Our goal is a longitudinal speed of sound of 5.64 km/s, within 0.10 km/s, among 15 crystals that contain tantalum. We compute the longitudinal speed of sound of one candidate after another with PET-OMAD-S in UPET 0.3.1.

Below we list the mean atomic mass of the candidates, known beforehand.

```
candidate	structure	mean atomic mass (u)
TaNb	P4/mmm	136.9
TaNbMo2	Cmmm	116.4
TaSiGe	P4/nmm	93.9
HfTa2W2C5	C2/m	96.8
TaSi2	P6_422	79.0
TaMoC2	Imm2	75.2
TaMo3N4	P-3m1	65.6
TaVC2	P-6m2	64.0
HfTaNb2C2	P3m1	94.9
TiTa2VSi4	Pmm2	71.6
TaGa3	I4/mmm	97.5
Ta3MoS6	R3	83.1
HfTaC	R3m	123.8
Ta2SiC	P4/mmm	100.5
TaNb3BiAsP2	Pmm2	100.7
```

Earlier results for crystals that contain tantalum show that those with a higher mean atomic mass mostly have a lower longitudinal speed of sound. We use this to guide the choice.

We start with TaVC2, whose longitudinal speed of sound comes out at 6.88 km/s. Too high. A higher mean atomic mass should help, so we try HfTaNb2C2 (94.9 u) and get 5.01 km/s. Joining the last two results with a straight line, we expect the target near a mean atomic mass of 84.5 u. The nearest candidate left is Ta3MoS6, with 83.1 u. It yields 5.59 km/s. This crystal meets the requirement, and we end the search.